### Search over pressure for a target mean nearest-neighbour distance in AlGa2AsN4 (P-4m2)

To find the pressure at which the mean nearest-neighbour distance of AlGa2AsN4 (P-4m2) comes to 1.9310 Å within 0.0020 Å, we ran PET-OMat-S calculations in UPET. Runs were only possible at 0, 3, 6, 9 and 12 GPa.

A first run was made at 0 GPa and gave 1.9787 Å. Because pressure usually brings the atoms closer together and the last result was too high, the next setting followed directly: 6 GPa. Its run gave 1.9534 Å. From a linear estimate through the last two runs, the target lay at about 11.3 GPa. We ran the nearest available setting, 12 GPa, and got 1.9318 Å. That result met the target of 1.9310 Å, and no further runs were made.